### Finding the biaxial strain in the (001) plane at which NaAu2 (cubic Laves) reaches a target maximum zone-centre phonon frequency without LO shift

At which biaxial strain in the (001) plane does the maximum zone-centre phonon frequency without LO shift of NaAu2 (cubic Laves) reach 223.64 cm⁻¹, within 0.40 cm⁻¹? Calculations with PBEsol in SIESTA should answer this. Only a fixed set of settings can be run here: -1.5, -1, -0.5 and 0 %.

The first run, at 0 %, gives 220.94 cm⁻¹. We started at the end of the range, and the result came out too low. That leaves settings on one side only. Next is -0.5 %, which gives 223.76 cm⁻¹. Good enough. The search is finished.